For SrSnO3 (I4/mcm), the question is which share of Sr replaced by Ba gives a density of 6.13 g/cm³, with a tolerance of 0.04 g/cm³. The runs use MACE-MPA-0 in MACE. Calculations are available only at 0, 25, 75 and 100 %.

A first run at 25 % yields 6.34 g/cm³.

The result lies above the target. Since one run cannot show the direction, a second one is made at 75 %. It yields 6.71 g/cm³.

Going the other way, the next run is at 0 %, which gives 6.16 g/cm³.

That is close enough to the target of 6.13 g/cm³, and the search stops here.